The aim here is to find the biaxial strain in the (0001) plane at which ScGe2SbTe5 (P3m1) has a strain normal to the plane of 2.03 % to within 0.20 %. We address this with LDA in SIESTA 5.4.2. Runs are available at -2.4, -1.2, +1.2 and +2.4 % and at no other settings.

Our first calculation was done at +1.2 %. It yields −1.02 %.

The value so far is too low. Since a crystal that is stretched in a plane usually gets thinner across it, the next run moved to −2.4 %, which gave 2.03 %.

This is within the tolerance of the target value, so the search ends here after two runs.